Which of 12 crystals of space group C2/m has a Debye temperature of 266 K, to within 8 K? The Debye temperature is obtained candidate by candidate from SevenNet-l3i5 calculations in SevenNet 0.13.0.

Each candidate's mean nearest-neighbour distance has been determined in earlier calculations. The values are as follows.

\begin{tabular}{lr}
\hline
candidate & mean nearest-neighbour distance (Å) \\
\hline
Hf5S2N5 & 2.239 \\
MgSb2O6 & 1.965 \\
Bi8TeSe3O8 & 2.535 \\
Sc2CoMoO6 & 1.985 \\
CoRhIr2 & 2.650 \\
La2TeSO2 & 2.427 \\
NbVW2 & 2.688 \\
Cd4PbSe5 & 2.875 \\
Ni4Pd & 2.472 \\
NaLi2Rh3O6 & 2.116 \\
Sr2RuSnO6 & 2.127 \\
NaLiAl2O4 & 2.005 \\
\hline
\end{tabular}

Among crystals of space group C2/m, a larger mean nearest-neighbour distance has in earlier results mostly gone together with a lower Debye temperature, and the selection follows this relation.

The initial calculation, for NaLiAl2O4, yields 802 K. As the result exceeds the target, the next candidate has a larger mean nearest-neighbour distance. This is Cd4PbSe5, at 2.875 Å, which gives 213 K. The last two results, taken on a straight line, point to a mean nearest-neighbour distance of about 2.797 Å. The closest remaining crystal, NbVW2 with 2.688 Å, gives 273 K. This meets the target: NbVW2 gives 273 K. The search took three runs.